**GaN (P4_2/mnm): reaching a set mean nearest-neighbour distance by adjusting share of Ga replaced by Al**

I am looking for the share of Ga replaced by Al at which the mean nearest-neighbour distance of GaN (P4_2/mnm) comes to 1.8680 Å (within 0.0020 Å), using PBEsol in VASP. My runs are restricted to 0, 25, 50, 75 and 100 %.

At 0 % I get 1.9157 Å.

Since the first value, taken at one end of the available settings, was too high, the remaining candidates all lie on a single side. Next comes 25 %, and it gives 1.9037 Å.

Drawing a straight line through the last two results, I estimate the target at roughly 99 %. I ran the closest available setting, 100 %, and got 1.8671 Å.

This result lies within the tolerance, and I ended the search at this point.

I have collected every run mentioned above in the following table, in the order in which I made them.

| share replaced (%) | mean nearest-neighbour distance (Å) |
|---|---|
| 0 | 1.9157 |
| 25 | 1.9037 |
| 100 | 1.8671 |